We're searching for the share of Pb replaced by Ba that gives PbF2 (fluorite) a longitudinal speed of sound of 4.16 km/s, plus or minus 0.03 km/s, by running PBEsol in VASP at several settings. The set of possible runs is limited to 0, 25, 50, 75 and 100 %.

The first run, at 50 %, gives 3.99 km/s. That's too low, but one run doesn't tell us which way to go, so we try 25 % next. It gives 3.84 km/s. Using a straight line through the two latest runs, we'd expect the target at about 78 %. We run the nearest setting, 75 %, and get 4.17 km/s. That is within the tolerance, so the search ends here, after three runs.